Goal: find, among 8 films that contain aluminium, a crystal whose electron affinity is 3.736 eV within 0.040 eV. Calculations use TASK in VASP, one candidate at a time. Relaxation of the structures was done separately, with HSE06, ahead of these runs. Previous calculations give these band gaps for the candidates.

| candidate | crystal structure | film | band gap (eV) |
|---|---|---|---|
| SrAlGaSe4(100) | P4/nbm | 7.7 Å | 3.55 |
| ZnAlAsSe(11-20) | R3m | 6.0 Å | 1.85 |
| Al4Sb2AsP(010) | Cm | 10.4 Å | 1.37 |
| Sr3Al2O6(101) | I4/mmm | 3.7 Å | 4.42 |
| Al4GaAsP4(010) | Cm | 7.8 Å | 2.15 |
| AlCdAsSe(11-20) | R3m | 6.2 Å | 1.88 |
| NbAlO4(010) | P2_12_12 | 4.9 Å | 3.76 |
| InAlN2(100) | Pna2_1 | 8.6 Å | 2.08 |

For films that contain aluminium, past results show a larger band gap usually together with a smaller electron affinity. Candidates are picked accordingly.

1. For InAlN2(100), the first candidate, the calculated electron affinity is 3.128 eV.
2. Too low. Next is ZnAlAsSe(11-20), which has a smaller band gap (1.85 eV), giving 3.917 eV.
3. The linear estimate from the last two results is a band gap of about 1.90 eV. Of the crystals left, AlCdAsSe(11-20), at 1.88 eV, is nearest, and it gives 3.728 eV.

Found it. This crystal meets the tolerance after three runs.